## Matching a target surface energy within a set of films that contain cerium

Which of 8 films that contain cerium has a surface energy of 1.437 J/m², to within 0.020 J/m²? To answer this, candidates are calculated one after another with PBE in VASP 6.6.1.

For each candidate, the mean nearest-neighbour distance is available from earlier calculations. The values are as follows.

| candidate | crystal structure | film | mean nearest-neighbour distance (Å) |
|---|---|---|---|
| CeSn3(111) | Cu3Au type | 8.2 Å | 3.277 |
| CeRuPO(100) | P4/nmm | 4.0 Å | 2.236 |
| Ce2Al2SiGe(010) | Imm2 | 4.2 Å | 2.651 |
| CeAl2Ga2(100) | I4/mmm | 4.2 Å | 2.725 |
| CeAg2As2(11-20) | P-3m1 | 6.5 Å | 2.697 |
| Ce2ZrO6(10-10) | P-3m1 | 6.6 Å | 2.117 |
| CeCu2SiGe(100) | I4mm | 4.1 Å | 2.504 |
| CeFeNiSi(001) | Cmcm | 4.0 Å | 2.250 |

Among films that contain cerium, a larger mean nearest-neighbour distance has in earlier results mostly gone with a lower surface energy, and the selection is guided accordingly. CeAl2Ga2(100) is calculated first. Its surface energy is 1.019 J/m². This is too low, so a crystal with a smaller mean nearest-neighbour distance is taken next. The choice is CeFeNiSi(001), with a mean nearest-neighbour distance of 2.250 Å, and it gives 1.526 J/m². As the result exceeds the target, the next candidate should have a larger mean nearest-neighbour distance. CeCu2SiGe(100), at 2.504 Å, is chosen and yields 1.391 J/m². On the basis of the results so far and the rule that guided the search, the wanted crystal should have a mean nearest-neighbour distance between 2.250 Å and 2.504 Å. None of the remaining untried candidates lies in that range, so the search ends here without a match. The closest result was that of CeCu2SiGe(100), with 1.391 J/m².